For ZrSiO4 (I4_1/amd), the biaxial strain in the (001) plane is varied until the calculated band gap equals 4.78 eV within 0.01 eV. All runs use PBEsol in VASP 6.6.1. Calculations are available only at the settings -1, 0, +1 and +2 %.

The search begins at 0 %, where the result is 4.70 eV. The first result falls short of the target. To learn which way the value changes, a second run is made at +1 %, and it yields 4.61 eV. The last two results, joined by a straight line, point to about -0.9 %. Since the nearest available setting is -1 %, the next run is made there. It gives 4.78 eV. Since this value is within the tolerance of the target value, no further runs are needed.